Calculations with PET-OMAD-S in UPET 0.3.1 are used to find the biaxial strain in the (0001) plane for which AlGaIn2O4 (P-31m) attains a volume per atom of 11.95 Å³, to within 0.02 Å³. The settings considered here are restricted to -1.5, -1, -0.5 and 0 %.

A first calculation at 0 % gives 12.26 Å³. It is known that stretching a crystal usually gives it more volume. With the current value too high, the calculation was therefore repeated at -0.5 %, which yielded 12.16 Å³. A straight line through the last two runs reaches the target at about -1.55 %. The nearest available setting, -1.5 %, gives 11.95 Å³. With this value, the target of 11.95 Å³ is met within the tolerance, so the search was ended after three runs.